Objective: find the share of Al replaced by In at which the lattice parameter c of GaAlN2 (P3m1) reaches 5.212 Å, within 0.020 Å. Method: PBEsol calculations in the unnamed code. Only the settings 0, 33.3, 66.7 and 100 % can be run.

The first run, at 100 %, gives 5.499 Å. The extreme setting used first gave a value above the target, so the search continues on one side only, with 33.3 %. The result is 5.199 Å. The result meets the target of 5.212 Å within tolerance. The search ends after two runs.